For LiAgP2S6 (C2), the biaxial strain in the (010) plane is varied until the effective electron mass reaches 1.617 mₑ within 0.008 mₑ, with each run calculated by PBE in GPAW. The crystal structures had been relaxed with PBEsol before these calculations. The choice is limited to -1.5, -1, -0.5 and 0 %, because runs were possible only at these settings.

Starting at 0 % gives a value of 1.447 mₑ.

With the first run at the limit of the range and its value too low, only the settings on the far side were left to try. -1 % came next and gave 1.554 mₑ.

From a straight line through the last two runs, the target should be reached near -1.59 %. The run at -1.5 %, the nearest available setting, gives 1.616 mₑ.

This meets the target within the tolerance, which ended the search.

The complete set of runs, in the order in which they were made, is shown in the table below.

| strain (%) | electron mass (mₑ) |
|---|---|
| 0 | 1.447 |
| -1 | 1.554 |
| -1.5 | 1.616 |